Finding the biaxial strain in the (0001) plane at which the maximum atomic spin moment of VSe2 (CdI2 type) is 0.486 μB, within 0.030 μB, took several LDA calculations in CP2K 2026.2, which I describe below. The crystal structures themselves had been relaxed beforehand with PBE+D3(BJ). Runs are possible only at 0, +0.75, +1.5 and +2.25 %, so that is the set of settings to choose from.

To begin with I tried +0.75 %, which gave 0.297 μB.

Since the result was too low and one point alone gives no direction, I added a run at 0 %, which came out at 0.000 μB.

On a straight line through the previous two points the target falls at about +1.23 %. Taking the nearest setting, +1.5 %, gave 0.485 μB.

Since this lies within the tolerance, the search was complete after three runs.